For SnS2 (Fd-3m), which share of S replaced by Se gives a band gap of 1.33 eV? Within 0.01 eV is close enough. Calculations with DD-r2SCANH in VASP 6.6.1 will tell. The structures were relaxed beforehand with HSE06. Bear in mind that the runs are limited to 0, 25, 62.5, 87.5 and 100 %.

We start at 87.5 %. The result is 1.35 eV.

That is too high. A second point is needed to see the trend. At 100 % the value is 1.33 eV. This meets the target of 1.33 eV. We stop here.